At which biaxial strain in the (0001) plane does the band gap of ScIn3O6 (R3) come to 1.962 eV, within 0.020 eV? We answered this with PBEsol calculations in VASP 6.6.1. Only -1.5, 0, +1.5 and +3 % are available as settings for the runs.

We started at 0 %. This gives 2.113 eV. This is too high. To find the direction, we made a second run at +3 %, which gives 1.796 eV. From a straight line through the last two results, the target lies at about +1.4 %. At +1.5 %, the closest setting, the value is 1.969 eV. This meets the target within the tolerance. The search required three runs.

Each run from the steps above is given in the table below, in the order performed.

```
strain (%)	band gap (eV)
0	2.113
3	1.796
1.5	1.969
```